At which biaxial strain in the (001) plane does the minimum direct gap of CuBSe2 (I-42d) reach 1.144 eV, within 0.020 eV? Calculations with SOGGA11 in VASP answer this. Runs are available only at -4.5, -3, -1.5 and 0 %.

The first run, at 0 %, gives 1.013 eV. With the first run at an extreme setting and its value too low, the search can only continue to one side. −1.5 % gives 1.149 eV. That is within tolerance, so no further run is needed. The search took two runs.